Screening crystals of space group R3m that contain carbon by their static permittivity

We are looking for a crystal among 10 crystals of space group R3m that contain carbon whose static permittivity is 20.2 to within 0.3. The static permittivity is calculated for one candidate after another, using PBEsol in VASP 6.6.1.

Before starting, it helps to look at the minimum direct gap of the candidates, which earlier calculations have already provided.

| candidate | minimum direct gap (eV) |
|---|---|
| CuCSN | 2.418 |
| KCNO | 4.684 |
| LiCNO | 4.808 |
| KPCO | 3.550 |
| NaPCO | 3.116 |
| Al2CS | 1.679 |
| AgCNO | 1.698 |
| TiSiC2 | 1.357 |
| KAsCO | 3.132 |
| NaCNO | 4.563 |

A useful guide here comes from earlier results for crystals of space group R3m that contain carbon. In these, a larger minimum direct gap is mostly found together with a lower static permittivity, and we chose candidates accordingly. The first candidate is NaCNO, and its static permittivity comes out as 4.4. Since we are below the target, we look for a smaller minimum direct gap. For TiSiC2 it is 1.357 eV, and the result is 20.0. With this result the crystal meets the requirement, and the search stops.